Our question is this: which strain along [010] under uniaxial stress brings the mean nearest-neighbour distance of PtSnSe4 (P2/c) to 2.558 Å, to within 0.001 Å? To find out, we run calculations with rev-vdW-DF2 in VASP 6.6.1. We can only run the calculations at the following settings: -2.4, -1.6, -0.8 and 0 %. Values in between are not available.

The calculation at 0 % comes first and gives 2.570 Å. So far the value is too high. Here some physics helps: stretching a crystal usually moves its atoms apart. Following that, we try -1.6 % and get 2.562 Å. A linear estimate based on the last two runs points to about -2.40 %. At -2.4 %, the nearest available setting, the result is 2.558 Å. Good, that lies within the tolerance of the target value. The search ends here.

Here are all the runs from this walkthrough, shown in the order we ran them.

| strain (%) | mean nearest-neighbour distance (Å) |
|---|---|
| 0 | 2.570 |
| -1.6 | 2.562 |
| -2.4 | 2.558 |